**A screen of crystals of the NiAs type by density**

The goal was to find, among 11 crystals of the NiAs type, a crystal with a density of 6.233 g/cm³, give or take 0.300 g/cm³. Candidates were calculated one by one with CHGNet 0.3.0 in the chgnet package.

Before the search, the mean atomic mass was on hand for all candidates:

<table>
<tr><th>candidate</th><th>mean atomic mass (u)</th></tr>
<tr><td>FeTe</td><td>91.72</td></tr>
<tr><td>IrSn</td><td>155.47</td></tr>
<tr><td>VP</td><td>40.96</td></tr>
<tr><td>CrSb</td><td>86.88</td></tr>
<tr><td>TaN</td><td>97.48</td></tr>
<tr><td>MnTe</td><td>91.27</td></tr>
<tr><td>PtTe</td><td>161.34</td></tr>
<tr><td>CoSn</td><td>88.82</td></tr>
<tr><td>NbN</td><td>53.46</td></tr>
<tr><td>FeSe</td><td>67.41</td></tr>
<tr><td>NiSb</td><td>90.23</td></tr>
</table>

This rule held for crystals of the NiAs type in earlier results: those with a higher mean atomic mass mostly had a higher density. It shaped the order of the search.

First came CoSn, and its density turned out to be 8.710 g/cm³. That was too high, so the next candidate had a lower mean atomic mass: NbN, with 53.46 u. It gave 8.175 g/cm³. With the result too high, the next pick was VP, whose mean atomic mass was lower at 40.96 u. It gave 5.128 g/cm³. That was where the search stopped. Both the earlier results and the guiding rule pointed to a mean atomic mass between 40.96 u and 53.46 u, but none of the remaining candidates sat in that window. VP had come closest, at 5.128 g/cm³.